We want the biaxial strain in the (0001) plane at which the mean nearest-neighbour distance of MoTeSe (R3m) reaches 2.603 Å, within 0.001 Å, and we find it with PBE+D3(BJ) calculations in VASP 6.6.1. The runs are limited to 0, +1, +2 and +3 %, and nothing in between.

At 0 %, our first calculation gives 2.596 Å. Right now we are too low. Here the physics helps: stretching a crystal usually moves its atoms apart. That points us to +1 %, which gives 2.603 Å. That falls inside the tolerance around the target, and we are done after two runs.